At which pressure does the volume per atom of Al4CuRh (P4/mmm) come to 15.193 Å³, within 0.060 Å³? Calculations with PBEsol in GPAW 26.7.0 are used to answer this. Only the settings 0, 2.5, 5 and 10 GPa were available for the runs.

Starting at 2.5 GPa, the calculation gives 16.077 Å³. So far the result is too high, and because pressure lowers the volume per atom, the search moves to 10 GPa. There the calculation gives 15.214 Å³. That result lies close enough to 15.193 Å³, so no further run is needed.